Using PBEsol in SIESTA 5.4.2, we search for the share of Ge replaced by Si at which the lattice parameter b of Ge5SnN8 (Pm) equals 3.021 Å to within 0.008 Å. The only settings at which we can run the calculation are 0, 40, 60, 80 and 100 %.

At 100 %, the first calculation gives a value of 2.996 Å.

A value that is too low at an end of the range tells us which way to go, since settings exist on one side only. The next step is 80 %, and this run gives 3.026 Å. That falls within the tolerance, so no further runs are needed, and the search is complete after two runs.